# Screening films with (010) faces for a target ionisation energy

Which crystal should we pick? The candidates are 10 films with (010) faces. The goal is an ionisation energy of 5.126 eV, within 0.090 eV. We compute the ionisation energy of each candidate separately, with r2SCAN in GPAW.

Earlier calculations give the band gap of each candidate. They are listed below.

| candidate | crystal structure | film | band gap (eV) |
|---|---|---|---|
| SiGeO4(010) | Pc | 21.2 Å | 3.6 |
| OsP2(010) | Pnnm | 14.7 Å | 0.8 |
| ZnCu2GeSe2S2(010) | Pmn2_1 | 13.2 Å | 0.9 |
| HgP4(010) | P2_1/c | 13.0 Å | 0.7 |
| Si3Sn(010) | Fmm2 | 9.6 Å, H-capped | 1.0 |
| AlIn2SbP2(010) | Imm2 | 4.3 Å | 1.2 |
| Pb3TeSe2(010) | C2/c | 19.8 Å | 0.6 |
| Cd3SeS2(010) | Imm2 | 18.8 Å | 1.5 |
| YNbO4(010) | Imm2 | 13.2 Å | 4.2 |
| Ca2Ge(010) | Pnma | 9.6 Å | 0.3 |

In earlier results for films with (010) faces, band gap and ionisation energy mostly rise together. So we pick candidates by their band gap. Candidate one is Cd3SeS2(010), with a result of 6.029 eV. Too high, so the next pick has a smaller band gap. That is HgP4(010), at 0.7 eV, and it comes out at 5.072 eV. So this is the crystal that matches the target of 5.126 eV. The search ends.